Which share of Al replaced by In gives AlN (rock salt) the right band gap

Here we're looking for the share of Al replaced by In that gives AlN (rock salt) a band gap of 1.4 eV, within 0.2 eV. The calculations are done with WC in Elk. For the structures, we started from ones relaxed with PBEsol. We can only run it at 0, 25, 50, 75 and 100 %, so those are the settings to pick from.

Our first run is at 0 %, and it comes out at 4.6 eV.

Too high on the first try, and that was at the end of the range, so there is nothing further in that direction. We go to 25 %, which comes out at 2.0 eV.

We're getting closer, but we need to go further. At 75 % we get 0.6 eV.

The linear estimate from the last two runs puts the target at about 46 %. At 50 %, the nearest option, we get 1.3 eV.

That's within the tolerance of the target, so we can stop here.